# Nb2AlCu (Pmmm): matching a target minimum optical phonon frequency by varying the biaxial strain in the (001) plane

The task was to set the biaxial strain in the (001) plane so that Nb2AlCu (Pmmm) had a minimum optical phonon frequency of 115 cm⁻¹, within 1 cm⁻¹. Calculations with PBEsol in VASP answered it. We could run the calculations at -1, 0, +1 and +2 % and at no other settings.

First we tried 0 %. That gave 112 cm⁻¹. The value lay below the target. One run could not tell us which way to move. At +1 %, we got 105 cm⁻¹. The result moved away from the target. A run at -1 %, on the other side, gave 117 cm⁻¹. Results for the neighbouring settings -1 % and 0 % bracketed the target of 115 cm⁻¹. Neither was close enough. The best was -1 %, with 117 cm⁻¹. A straight line between the two results hit the target at about -0.6 %. No setting was found.